Screening crystals of three elements for a chosen volume per atom

I looked among 15 crystals of three elements for a volume per atom of 17.7 Å³, within 0.4 Å³. The volume per atom was calculated for one candidate after another, with WC in Quantum ESPRESSO.

The mean atomic mass of each candidate is already known and is listed below.

| candidate | mean atomic mass (u) |
|---|---|
| KZnF3 (cubic perovskite) | 32 |
| Li2InPd (F-43m) | 59 |
| AlInO3 (cubic perovskite) | 38 |
| Sc3PbC (Pm-3m) | 71 |
| GaInN2 (P3m1) | 53 |
| ScInN2 (P4/mmm) | 47 |
| Ga3AsP2 (I-4m2) | 58 |
| YNiSb (half-Heusler) | 90 |
| LiY2Pt (Heusler) | 95 |
| LiSc2Pt (Heusler) | 73 |
| ScNbO4 (P-4m2) | 34 |
| ZrTiO4 (P-4m2) | 34 |
| LaScF6 (P-3m1) | 37 |
| CoMoSi (half-Heusler) | 61 |
| LiTaTe2 (P6_3/mmc) | 111 |

I relied on a trend seen in earlier results for crystals of three elements: where the mean atomic mass is higher, the volume per atom is mostly larger as well.

A first run for CoMoSi gives 13.9 Å³. The result lies below the target, so the next candidate was YNiSb, with a higher mean atomic mass of 90 u. Its result is 20.6 Å³. A straight line through the last two results puts the target at a mean atomic mass of about 77 u. Of the remaining candidates, LiSc2Pt comes nearest, at 73 u. It gives 17.4 Å³. This crystal is the one I was looking for.